Among 14 crystals that contain zinc, we look for one with a maximum zone-centre phonon frequency without LO shift within 20.0 cm⁻¹ of 141.6 cm⁻¹. Calculations with SevenNet-0 in SevenNet 0.13.0 are run for one candidate at a time. The mean atomic mass of every candidate is already known and is listed below.

```
candidate   structure  mean atomic mass (u)
MgZnNF           P3m1                 30.67
NaYZn6P5         I4mm                 50.70
Mg3Zn2O5         C2/m                 28.37
MgZn3Se4          R3m                 67.04
YZnGaO4           R3m                 41.14
MgZn2Sn3O6       P3m1                 50.60
TiZnO3           R-3c                 32.25
MgZn2CuO4       P-42m                 35.33
KYZn6P5          I4mm                 51.93
Zn5Te4Se          R3m                 91.63
Zn6SeSO4        P-3m1                 47.28
ZnSnO2       I4_1/amd                 54.02
Zn2TeSe          P3m1                 84.33
ZnSn2Te3        P-3m1                114.27
```

For crystals that contain zinc, earlier results show that mean atomic mass and maximum zone-centre phonon frequency without LO shift mostly move in opposite directions: a higher mean atomic mass usually means a lower maximum zone-centre phonon frequency without LO shift. The choice follows from this.

The first candidate is KYZn6P5, with a maximum zone-centre phonon frequency without LO shift of 307.3 cm⁻¹.

To bring the value down, we pick a crystal whose mean atomic mass is higher: MgZn3Se4, at 67.04 u. The result is 279.9 cm⁻¹.

The result is above the target. We therefore turn to a crystal with a higher mean atomic mass, namely Zn5Te4Se (91.63 u), and obtain 194.0 cm⁻¹.

A straight line through the last two results puts the target at a mean atomic mass of about 106.63 u. Among the remaining candidates, ZnSn2Te3 comes nearest, with 114.27 u, and gives 146.6 cm⁻¹.

Its value matches the target of 141.6 cm⁻¹ within the tolerance, and the search stops after four runs.